Choosing the biaxial strain in the (0001) plane that gives Hg2TeS (P3m1) a target in-plane stress

The task in this exercise is to find the biaxial strain in the (0001) plane that brings the in-plane stress of Hg2TeS (P3m1) to -0.82 GPa, to within 0.10 GPa, using AM05 as implemented in SIESTA. Calculations are available only at the following settings: -2, -1, +1 and +2 %.

The first run, at +2 %, gives 1.39 GPa. Recall that more stretching needs more tensile stress. The value so far being too high, the next run takes +1 %, and the result is 0.74 GPa. Fitting a straight line to the last two results puts the target at roughly -1.4 %. Running at -1 %, the nearest setting, gives -0.76 GPa. Here the result meets the target within the tolerance, and the search is complete after three runs.